Target: elastic constant C12 of MoC (WC type) equal to 168.4 GPa, within 2.0 GPa. The pressure needed is found from PET-OMAD-S calculations in UPET 0.3.1. Only the settings 0, 2.5, 5 and 10 GPa are available for calculation.

At 10 GPa, 199.6 GPa is obtained. The first run was made at an end of the available range and gave a value that was too high, so only settings on one side remain. 5 GPa was run next and gave 183.2 GPa. A straight line through the last two runs reaches the target at about 0.5 GPa. The nearest available setting, 0 GPa, gives 168.4 GPa. This meets the target of 168.4 GPa within the tolerance. No further runs were made.

All runs are collected below in the order performed.

```
pressure (GPa)  C12 (GPa)
10                  199.6
5                   183.2
0                   168.4
```